Which of 15 films that contain oxygen has an ionisation energy of 4.89 eV, within 0.10 eV? To answer this, we calculate the ionisation energy with PBEsol in GPAW, one candidate at a time. The table below lists the band gap of each candidate, taken from earlier calculations.

\begin{tabular}{lrrr}
\hline
candidate & crystal structure & film & band gap (eV) \\
\hline
Al2Ge2O7(001) & C2/c & 13.7 Å & 3.245 \\
NbAlO4(100) & C2/m & 5.8 Å & 3.659 \\
HfSiO4(110) & I4\_1/amd & 7.0 Å & 4.275 \\
Y2Si2O7(110) & C2/m & 5.4 Å & 3.753 \\
Mg5Zn3Hg2O10(11-20) & – & 8 Å, Hg at the surface & 1.699 \\
TiSiO4(100) & Cmmm & 12.5 Å & 1.266 \\
Ca2SnO4(010) & Pbam & 14.5 Å & 2.728 \\
MgZnO2(11-20) & R-3m & 9.0 Å & 1.146 \\
MgSiO3(100) & Pnma & 4.9 Å & 3.366 \\
MgCu2O3(100) & Pmmn & 8.0 Å & 0.182 \\
MgHf2O5(001) & Cmcm & 15.5 Å & 3.703 \\
MgSnO2(010) & P2\_1/m & 3.6 Å & 1.772 \\
NaScO2(11-20) & R-3m & 4.7 Å & 2.534 \\
NaVO3(001) & C2/c & 8.3 Å & 2.742 \\
TiO2(010) & Pnma & 7.5 Å & 3.352 \\
\hline
\end{tabular}

Among films that contain oxygen, earlier results show a general pattern: where the band gap is larger, the ionisation energy is mostly higher as well. This helps guide the search.

Our first choice is NaVO3(001), and its ionisation energy turns out to be 6.99 eV. This is above the target. A smaller band gap should help. MgZnO2(11-20) has a band gap of 1.146 eV, and its result is 4.85 eV. This crystal therefore meets the target, and the search stops after two runs.